## Finding a wanted maximum atomic spin moment among crystals that contain iron

We search 8 crystals that contain iron for one with a maximum atomic spin moment of 3.60 μB, within 0.07 μB. Each candidate is calculated in turn with LDA in Quantum ESPRESSO. The crystal structures were relaxed beforehand with rev-vdW-DF2. Here are the densities of states near the Fermi level of the candidates, from calculations done before.

```
candidate  structure  DOS within 0.2 eV of the Fermi level (states/eV per atom)
NbFeSe4        P-6m2                                                        0.7
CrFeCl4           Cm                                                        0.7
CrFeBr4           Cm                                                        0.9
Ga2FeS4        P-3m1                                                        0.6
FeCuI4          P2/m                                                        1.1
CrFeI4            Cm                                                        1.2
FeI2       CdI2 type                                                        1.3
FeTe2       P6_3/mmc                                                        0.8
```

In earlier results for crystals that contain iron, a higher density of states near the Fermi level usually came with a larger maximum atomic spin moment. The search makes use of this. The search begins with FeTe2. Its calculated maximum atomic spin moment is 1.80 μB. Too low, so we pick a higher density of states near the Fermi level. For CrFeI4, with 1.2 states/eV per atom, we get 3.56 μB. So this is the crystal that matches the target of 3.60 μB, and the search ends.